# Finding the biaxial strain in the (100) plane at which AlB3N4 (P-4m2) reaches a chosen Debye temperature

Calculations with PBEsol in Quantum ESPRESSO 7.5 are used to find out which biaxial strain in the (100) plane brings the Debye temperature of AlB3N4 (P-4m2) to 1470.15 K, to within 0.90 K. Only a fixed set of settings is available for the runs, namely -2.25, -1.5, -0.75 and 0 %.

The value at 0 %, the first setting tried, is 1463.04 K.
Since the first result was too low and it came from the setting at the very end of the range, the search had to move in the only direction left. This led to −1.5 %, which gave 1476.60 K.
Drawing a straight line through the last two results puts the target at about −0.79 %. The closest available setting is −0.75 %, and there the value is 1470.54 K.
This result is close enough to the target of 1470.15 K, and the search stops after three runs.